**A search among crystals that contain magnesium for a given formation energy: progress report**

The question is which of 12 crystals that contain magnesium has a formation energy of -0.81 eV/atom, within 0.10 eV/atom. We calculate the formation energy with PBEsol in VASP, one candidate at a time. Earlier calculations already give the mean nearest-neighbour distance for every candidate. These values are collected here.

```
candidate          mean nearest-neighbour distance (Å)
MgSc2In2CdO8 (Pm)                               2.0564
Mg4Ta2O9 (P3c1)                                 1.9790
MgInPO5 (P2_1/c)                                1.7052
MgFePb2O4 (Pmmm)                                2.0864
MgTiInC (P-6m2)                                 2.3715
Mg3CdF8 (Cmcm)                                  2.0058
MgCdSi2P4 (I-4)                                 2.3230
KLiMgTe2 (I-4m2)                                2.9947
Mg3Zn2CdS6 (P3m1)                               2.3894
CaMg14Nb (P-6m2)                                3.0594
Mg4ZnCdO6 (Cm)                                  1.9843
SrMg4Si3 (P4/mmm)                               2.7244
```

For crystals that contain magnesium, previous results suggest that the mean nearest-neighbour distance and the formation energy tend to rise together: a larger mean nearest-neighbour distance mostly means a higher formation energy. The search makes use of this.

The search begins with SrMg4Si3, with a formation energy of -0.29 eV/atom.

Since the value is too high, we picked MgTiInC, which has a smaller mean nearest-neighbour distance of 2.3715 Å. The result is -0.29 eV/atom.

The target lies lower, so we went to a crystal with a smaller mean nearest-neighbour distance: MgFePb2O4, at 2.0864 Å, which gives -1.29 eV/atom.

From a linear estimate through the last two points, the target corresponds to a mean nearest-neighbour distance near 2.2232 Å. The closest candidate left is MgCdSi2P4, at 2.3230 Å, which yields -0.31 eV/atom.

After four runs, we stop here without a suitable crystal. To meet the target of -0.81 eV/atom, the mean nearest-neighbour distance should lie between 2.0864 Å and 2.3230 Å, as both our results and the search rule indicate. No remaining candidate has mean nearest-neighbour distance in that interval. The closest we came was MgFePb2O4, with -1.29 eV/atom.